Suppose we want the density of In3As2N (Imm2) to be 6.047 g/cm³, give or take 0.008 g/cm³. What biaxial strain in the (001) plane is needed? Calculations with PBEsol, using VASP, will tell us. Only the following settings are available for the runs: 0, +1, +2 and +3 %.

Our first calculation is at +1 %. The result is 6.022 g/cm³.

At the moment the value is too low. It helps to recall that stretching a crystal usually lowers its density. Following this, we choose 0 %, and the result is 6.063 g/cm³.

So no available setting is close enough. The target of 6.047 g/cm³ lies between the results of the neighbouring settings 0 % and +1 %, both outside the tolerance. We report 0 % as the closest, with 6.063 g/cm³, and note that a straight line between the two results reaches the target at about +0.4 %.